Using GPAW 26.7.0 with r2SCAN, we go through 14 crystals that contain barium, one at a time, to find a band gap of 2.2 eV within 0.2 eV.

Here are the candidates together with their known mean atomic mass.

| candidate | mean atomic mass (u) |
|---|---|
| BaSi2 (P6/mmm) | 64.50 |
| Ba3SrTa2O9 (P-3m1) | 67.03 |
| BaHfS3 (Pnma) | 82.40 |
| Ba2WPbO6 (I4/m) | 76.17 |
| BaWO4 (I4_1/amd) | 64.19 |
| BaCu2S2 (I4/mmm) | 65.71 |
| BaZr2PbO6 (Amm2) | 62.30 |
| Ba3Ta2ZnO9 (P-3m1) | 65.55 |
| Ba2PCl (R-3m) | 85.27 |
| BaPbPBr (Pmm2) | 113.85 |
| BaS (NiAs type) | 84.70 |
| BaZn (CsCl type) | 101.36 |
| Ba3ZrTi2O9 (Pmm2) | 49.53 |
| BaCu4Pb3Te8 (I4mm) | 127.12 |

Among crystals that contain barium, a higher mean atomic mass has mostly gone with a smaller band gap in earlier results, which helps us decide what to try.

The search begins with BaZn, which gives 0.0 eV. Too low. We move to Ba2WPbO6, whose mean atomic mass is lower at 76.17 u, and get 2.3 eV. This crystal is the one we were looking for, and the search stops here.